## Identifying a crystal with a chosen mean nearest-neighbour distance among crystals that contain lutetium

This search targets a mean nearest-neighbour distance of 2.527 Å, within 0.040 Å, among 15 crystals that contain lutetium. Each candidate is calculated separately with PET-OMat-S in UPET. The mean atomic mass of each candidate is already known and listed below.

| candidate | structure | mean atomic mass (u) |
|---|---|---|
| LuF3 | ReO3 type | 58 |
| Lu2YScO6 | R32 | 58 |
| LuScFe4O8 | C2/m | 41 |
| Cs3La2LuS6 | C2/m | 87 |
| Lu2NiO4 | I4/mmm | 68 |
| LuMnCoSi2 | I-4m2 | 69 |
| LuPb2 | I4/mmm | 196 |
| LuGa2Ni2 | I4/mmm | 86 |
| LuTaO4 | C2/c | 70 |
| LuVHg | I4mm | 142 |
| LuSc4N5 | I4/m | 42 |
| LiLu2ZnIn2 | P-6m2 | 109 |
| Lu2Co3Si5 | Ibam | 67 |
| Lu2S3 | Pnma | 89 |
| LuMn6Ge2Sn4 | P6/mmm | 87 |

Prior data on crystals that contain lutetium link a higher mean atomic mass with a larger mean nearest-neighbour distance in most cases. This relation directs the search.

Starting with LuTaO4, we obtain a mean nearest-neighbour distance of 1.968 Å.

The value is too low. Next comes LiLu2ZnIn2, with a higher mean atomic mass of 109 u, giving 2.907 Å.

Drawing a straight line through the last two results suggests a mean atomic mass near 93 u. The nearest remaining candidate is Lu2S3 (89 u), giving 2.715 Å.

Too high: the next candidate needs a lower mean atomic mass. LuGa2Ni2, at 86 u, yields 2.502 Å.

The search concludes with this crystal, which matches the target.